Goal: find among 12 films with (010) faces one with a density of states at the Fermi level of 1.59 states/eV per atom within 0.02 states/eV per atom. Candidates are calculated one after another using PBE in the unnamed code. Known mean nearest-neighbour distances from earlier calculations, listed by candidate:

```
candidate           crystal structure                     film  mean nearest-neighbour distance (Å)
CaMgZr2Si4(010)                     –   8 Å, Mg at the surface                               2.6127
NiPtSi2(010)                   Pmn2_1                   10.8 Å                               2.3476
ZrTi2N3(010)                     Immm                    8.8 Å                               2.0946
Ni2PdPtSi2Ge2(010)                  –  12 Å, Pd at the surface                               2.3788
ZrNb2(010)                       Fmmm                   14.8 Å                               2.8241
Fe3Co2Pt(010)                    Cmmm                   17.5 Å                               2.4954
NiPtSiGe(010)                  Pmc2_1                    6.0 Å                               2.3437
Ni2PtRuSi2Ge2(010)                  –  12 Å, Ru at the surface                               2.3525
CaZrSi2(010)                        –   8 Å, Ca at the surface                               2.6400
TiSi2(010)                       Immm                    5.1 Å                               2.5996
AlNi2As(010)                   Pmn2_1                   10.8 Å                               2.3627
Cu5Pt(010)                       C2/m                   11.8 Å                               2.5594
```

For films with (010) faces, earlier results link mean nearest-neighbour distance and density of states at the Fermi level. A larger mean nearest-neighbour distance mostly means a higher density of states at the Fermi level. The next candidate is chosen on that basis.

The search starts with CaZrSi2(010), which gives 0.84 states/eV per atom. The value is too low, so the search moves to a larger mean nearest-neighbour distance. ZrNb2(010) has 2.8241 Å, and its result is 1.60 states/eV per atom. This crystal fits. The search is complete after two runs.